### Matching a required effective electron mass within a set of crystals of four elements

Target: an effective electron mass of 0.28 mₑ, within 0.02 mₑ, among 10 crystals of four elements. Each candidate is calculated with PBEsol in VASP, one after the other.

The table below collects the band gap of all candidates, as obtained in earlier calculations.

```
candidate,structure,band gap (eV)
Na3LuCdSe4,P-43m,0.951
Mg3ZnC4N8,C2,3.761
NbVAg2O6,Fm-3m,0.350
Pt2TeSeS2,P2_1,0.925
Ga3AsP2O12,C2,3.719
Zn3AlGaO6,R3m,1.281
HfTiSn2O6,Amm2,1.922
MgSc2SnO6,Imm2,1.544
BaSr2Sn3O9,P4/mmm,1.105
Sr2PtSO6,C2/m,1.862
```

The choice of candidate follows a trend from earlier results for crystals of four elements: where the band gap is larger, the effective electron mass is mostly larger as well.

The first run, for HfTiSn2O6, yields an effective electron mass of 0.96 mₑ.

With the value too high, NbVAg2O6 follows, with a smaller band gap of 0.350 eV. It yields 0.27 mₑ.

This crystal is the one that was looked for, and the search ends after two runs.